The biaxial strain in the (0001) plane required for a given mean nearest-neighbour distance of BN (P-6m2)

The aim is to establish the biaxial strain in the (0001) plane for which the mean nearest-neighbour distance of BN (P-6m2) lies within 0.004 Å of 1.481 Å. To this end, runs at several settings were made with LDA in CP2K 2026.2. The available settings are restricted to -3, -1.5, 0, +1.5 and +3 %, and no intermediate values can be computed.

A first calculation at 0 % yields 1.438 Å. The next run uses +3 % and gives 1.481 Å. This setting was chosen because the value so far was too low, and stretching a crystal usually moves its atoms apart. It agrees with the target of 1.481 Å within the tolerance, which concludes the search.